This search covers 11 point defects in crystals that contain cobalt. The target is a maximum gap near the Fermi level of 0.335 eV, within 0.030 eV. We run PBEsol in VASP for one candidate at a time. We already know the change in volume per atom of every candidate from earlier calculations:

```
candidate   crystal structure                                                             defect  change in volume (%)
NaYCo4O8                F-43m                                         Mn-doped, cell of 28 atoms                  0.84
MgCo2S4                spinel                                         As-doped, cell of 28 atoms                  0.99
ZnCo2S4                spinel                                         Ti-doped, cell of 28 atoms                  1.71
Co3O4                   Fd-3m                                         Mg-doped, cell of 28 atoms                  0.99
TiCoSb                    R3m  Sn-doped, −2% biaxial strain in the (111) plane, cell of 24 atoms                  0.52
VCoNiSi3                  R3m                                         Ta-doped, cell of 24 atoms                  1.80
Na3In2CoO6               C2/m                                                            16.7% N                  1.41
HfCoBi           half-Heusler                                         Ni-doped, cell of 24 atoms                  0.39
ZnCoO3                    R-3                                         Ga-doped, cell of 40 atoms                 −0.36
ZrCoSb           half-Heusler                                         Si-doped, cell of 24 atoms                 −1.46
CoSbS                   P2_13                                         Cl-doped, cell of 24 atoms                  1.12
```

Among point defects in crystals that contain cobalt, the maximum gap near the Fermi level is mostly smaller where the change in volume per atom is larger. This is known from earlier results. We choose candidates with it in mind.

First we calculate Ga-doped ZnCoO3. Its maximum gap near the Fermi level is 0.468 eV. The result is too high. Next comes a crystal with a larger change in volume per atom. We take Ni-doped HfCoBi (0.39 %) and get 0.955 eV. For Ni-doped HfCoBi, the value went the wrong way. The rule of thumb does not hold here. The change in volume per atom is not the only factor. The search goes on. As the value exceeded the target, the next candidate was Ta-doped VCoNiSi3, whose change in volume per atom was larger at 1.80 %. The result was 0.353 eV. This is the crystal we were looking for.